The aim is to find the pressure at which Ga5InAs3P3 (P3m1) has a volume per atom of 22.1 Å³, to within 0.1 Å³. Runs are made with GFN1-xTB in tblite. The calculations are limited to 0, 1.5, 3 and 4.5 GPa, and no other settings are possible.

At 1.5 GPa the result is 23.0 Å³.

Current value: too high. Because pressure lowers the volume per atom, the search moves toward 4.5 GPa. Result: 22.0 Å³.

That is close enough to the target 22.1 Å³, and the search ends after two runs.